The density of GaIn4Sb3As2 (Cm) depends on the share of In replaced by Al. We look for the share of In replaced by Al that gives 5.2 g/cm³, within 0.1 g/cm³. For this we run PET-MAD-S 1.6 calculations in UPET. Only a fixed set of settings is available. These are 0, 37.5, 50, 87.5 and 100 %.

We begin with 100 %. This gives 4.3 g/cm³. The first run used the setting at one end of the range, and its result was too low. Only settings on one side of it are left. The next run uses 87.5 %. It gives 4.5 g/cm³. The last step went the right way but not far enough. So we go further, to 37.5 %. It gives 5.2 g/cm³. This result matches 5.2 g/cm³ within the tolerance. So the search is complete.

Every run from this section appears in the following table. The rows follow the order of the runs.

| share replaced (%) | density (g/cm³) |
|---|---|
| 100 | 4.3 |
| 87.5 | 4.5 |
| 37.5 | 5.2 |